Target mean nearest-neighbour distance for CoC2S2N2 (single layer): search over the strain along the line at right angles to a shortest lattice vector under uniaxial stress

The question is at which strain along the line at right angles to a shortest lattice vector under uniaxial stress the mean nearest-neighbour distance of CoC2S2N2 (single layer) reaches 1.418 Å, within 0.001 Å. It is answered by MACE-MPA-0 calculations in MACE. No settings other than 0, +1.5, +3 and +6 % are accessible for the runs.

A first run at 0 % gives 1.409 Å.
It is known that stretching a crystal usually moves its atoms apart. With the current value too low, the search was therefore moved to +1.5 %, which gave 1.413 Å.
Linear estimation from the last two runs points to about +3.4 %, so +3 % is used as the nearest setting. This yields 1.418 Å.
This result is accepted, as it falls within the tolerance of the target. The search required three runs.